### Which value of the share of Na replaced by Li brings Na6MnCl8 (Fm-3m) to the wanted band gap

My goal was a band gap of 2.47 eV for Na6MnCl8 (Fm-3m), within 0.01 eV, by adjusting the share of Na replaced by Li. I did the calculations in the unnamed code at the PBE level. I can't choose the setting freely. The runs can be done at 0, 33.3, 66.7, 83.3 and 100 % and at no other values.

The first calculation was at 100 %. It came out at 2.29 eV. The value from my first run was too low, and that run had used the last setting available in that direction. That left one side only, so I tried 83.3 % and got 2.32 eV.

I was heading the right way but hadn't reached the target, so I tried 66.7 % next. The result was 2.39 eV. A linear estimate from the two latest runs gives about 48 %. The nearest available setting is 33.3 %, and there the result was 2.47 eV. This meets the target of 2.47 eV within the tolerance, and I ended the search after four runs.

I have put all of these runs in a table below, in the order they were done.

```
share replaced (%)  band gap (eV)
100                          2.29
83.3                         2.32
66.7                         2.39
33.3                         2.47
```